**Finding a crystal with a set volume per atom among crystals with the rutile structure**

Task: among 12 crystals with the rutile structure, find one with a volume per atom of 26.3 Å³ ± 0.7 Å³. Each candidate is calculated separately with PET-MAD-S 1.6+D3(BJ) in UPET.

The mean atomic mass of each candidate, known beforehand, is listed below.

\begin{tabular}{lr}
\hline
candidate & mean atomic mass (u) \\
\hline
ZnF2 & 34 \\
CS2 & 25 \\
SiO2 & 20 \\
MgF2 & 21 \\
SrF2 & 42 \\
MgH2 & 9 \\
MgBr2 & 61 \\
CaF2 & 26 \\
RuSn2 & 113 \\
SnO2 & 50 \\
GeO2 & 35 \\
TiO2 & 27 \\
\hline
\end{tabular}

Guide for the choice: in earlier results for crystals with the rutile structure, the volume per atom was mostly larger where the mean atomic mass was higher. The calculation for MgF2, the first candidate, yields 10.7 Å³. The value falls short of the target, so the next candidate has a higher mean atomic mass. MgBr2, at 61 u, gives 26.1 Å³. The crystal fits the target 26.3 Å³. The search is finished.